Here we search 11 gallium-doped crystals for a maximum gap near the Fermi level of 6.7 eV, to within 0.1 eV. Each candidate is calculated in turn with PBEsol, using GPAW 26.7.0. Each candidate's distance to the site's neighbours is available from earlier work, summarised here:

| candidate | crystal structure | defect | mean distance to neighbours (Å) |
|---|---|---|---|
| ZnCd3Se4 | P3m1 | Ga-doped, cell of 32 atoms | 2.51 |
| SnC | zinc blende | Ga-doped, cell of 32 atoms | 2.09 |
| CrCuSnS4 | Imma | Ga-doped, cell of 28 atoms | 2.45 |
| AlF3 | R-3c | Ga-doped, cell of 32 atoms | 1.91 |
| GeAsSe | – | Ga-doped, sheet, cell of 24 atoms | 2.46 |
| SiC | P6_3mc | Ga-doped, cell of 32 atoms | 2.01 |
| Si2Ge | Cm | Ga-doped, cell of 24 atoms | 2.41 |
| Si7Ge6C | R3 | Ga-doped, cell of 28 atoms | 2.42 |
| GeC | P3m1 | Ga-doped, cell of 30 atoms | 2.04 |
| SiGeSn2C4 | P-4m2 | Ga-doped, cell of 32 atoms | 2.07 |
| Si5SnC6 | Cm | Ga-doped, cell of 24 atoms | 2.02 |

The choice is guided by a trend seen earlier for gallium-doped crystals: those with a larger distance to the site's neighbours tend to have a smaller maximum gap near the Fermi level. We start with Ga-doped GeC. Its maximum gap near the Fermi level comes out at 1.7 eV. The result is below the target. Moving to a smaller distance to the site's neighbours, we try Ga-doped AlF3 (1.91 Å), which gives 6.7 eV. This is the crystal we were looking for, found after two runs.